**Longitudinal speed of sound among crystals that contain arsenic**

Problem: which of 11 crystals that contain arsenic has a longitudinal speed of sound of 5.66 km/s, to within 0.05 km/s? We calculate the longitudinal speed of sound with PET-MAD-S 1.6 in UPET, one candidate at a time. Below is the mean atomic mass of each candidate, known before the search starts.

| candidate | mean atomic mass (u) |
|---|---|
| Al4Sb2AsP (P3m1) | 57.17 |
| CsSnAs (P6_3mc) | 108.85 |
| GaAs (R-3m) | 72.32 |
| Ga5As4P (I-4m2) | 67.93 |
| Al2InAsP2 (P3m1) | 50.94 |
| Al7Sb2As4P (R3m) | 54.50 |
| Al5In2SbAsP5 (Cm) | 51.15 |
| Al2In2SbAs3 (Pmm2) | 78.77 |
| In3AsP2 (Imm2) | 80.22 |
| Al3AsP2 (C222_1) | 36.30 |
| AlAs (zinc blende) | 50.95 |

For crystals that contain arsenic, earlier results suggest a simple rule: a higher mean atomic mass usually means a lower longitudinal speed of sound. We let this rule steer the search.

The first candidate is Al7Sb2As4P, and its longitudinal speed of sound comes out as 5.47 km/s. With the value too low, the next choice is Al2InAsP2, which has a lower mean atomic mass of 50.94 u and gives 5.69 km/s. The search ends here, since this is the crystal we wanted.